### Control of the share of Sn replaced by C to set the lattice parameter c of Si3Sn (P3m1)

Calculations with PET-OMat-S (UPET) are used to find the share of Sn replaced by C that brings the lattice parameter c of Si3Sn (P3m1) to 6.28 Å, within 0.05 Å. Calculations are available only at the following settings: 0, 25, 50, 75 and 100 %.

The search starts at 75 %, giving 5.98 Å.

The result is below the target. A single run does not indicate the direction, so 100 % is tested next, giving 5.93 Å.

The result moved further from the target, so the setting is reversed to 25 %, yielding 6.38 Å.

A linear fit to the two most recent results places the target near 42 %. At 50 %, the nearest setting available, the result is 6.15 Å.

The target of 6.28 Å falls between the results of the adjacent settings 25 % and 50 %, and neither result lies within the tolerance, so no setting qualifies. The best available is 25 %, giving 6.38 Å. Interpolating linearly gives an estimate of about 36 %.